Matching a target lattice parameter a within crystals with the spinel structure

I search 14 crystals with the spinel structure for a lattice parameter a of 9.100 Å ± 0.100 Å, calculating one candidate after another with SevenNet-l3i5 in SevenNet. Known values of the mean atomic mass for the candidates:

| candidate | mean atomic mass (u) |
|---|---|
| ZnCr2Se4 | 69 |
| Li2WO4 | 37 |
| ZnIn2O4 | 51 |
| AlFe2O4 | 29 |
| Cr2GeO4 | 34 |
| MnGa2O4 | 37 |
| Li2ZnCl4 | 32 |
| In2CdSe4 | 94 |
| Al2CdSe4 | 69 |
| Ga2CdSe4 | 81 |
| Cd2SiO4 | 45 |
| Ga2CdO4 | 45 |
| Mn2NiS4 | 42 |
| Na2WO4 | 42 |

For crystals with the spinel structure, earlier results show mean atomic mass and lattice parameter a mostly rising together: a higher mean atomic mass usually means a larger lattice parameter a. I pick candidates accordingly.

1. First, In2CdSe4: 11.572 Å.
2. Above the target, so the next candidate should have a lower mean atomic mass. ZnIn2O4, at 51 u, gives 9.061 Å.

This crystal fits the requirement. Search complete.